Which of 16 films that contain sulfur has an ionisation energy of 6.774 eV, within 0.100 eV? We calculate the ionisation energy one candidate at a time with r2SCAN in the unnamed code.

The table below gives the band gap of each candidate, taken from earlier calculations.

```
candidate          crystal structure    film  band gap (eV)
CsCrS2(11-20)                   R-3m   7.3 Å           0.60
In3BiS6(010)                  P2_1/m   5.8 Å           0.91
Mg2SnS3(010)                    Immm   8.2 Å           1.25
Be3CdSeS3(11-20)                 R3m   3.6 Å           3.64
SrSO3(010)                    P2_1/m  10.5 Å           4.48
MgCdS2(11-20)                   P3m1  10.2 Å           2.86
YS2(010)                        C2/m   8.5 Å           2.15
Cd5SeS4(11-20)                   R3m   8.3 Å           2.02
AlCu2BS4(100)                    I-4   7.6 Å           1.46
Hg5Te2S3(11-20)                  R3m   8.8 Å           1.14
CaCu2S2(11-20)                 P-3m1  15.4 Å           1.57
Ba2SrS3(100)                    Immm  11.0 Å           2.14
ZnCdSeS(11-20)                   R3m   4.0 Å           2.66
Mg2Zn2SeS3(11-20)               P3m1   7.9 Å           3.17
Zn4TeSe2S(100)                 I-42m  14.2 Å           1.03
SrSnS3(010)                     Pnma   3.9 Å           3.02
```

Earlier results for films that contain sulfur show that those with a larger band gap mostly have a higher ionisation energy, and this guided the choice of candidates. The first calculation, for Cd5SeS4(11-20), yields 6.199 eV. The value falls short of the target, so the next candidate has a larger band gap. This is ZnCdSeS(11-20), with 2.66 eV, and it gives 6.196 eV. The result for ZnCdSeS(11-20) runs against the rule of thumb and away from the target, indicating that the band gap does not fully determine it. The search proceeds. With the result too low, the search moves to Mg2Zn2SeS3(11-20), whose band gap of 3.17 eV is larger, and obtains 6.230 eV. With the result too low, the search moves to Be3CdSeS3(11-20), whose band gap of 3.64 eV is larger, and obtains 6.712 eV. That places it within the tolerance, and the search concludes after four runs.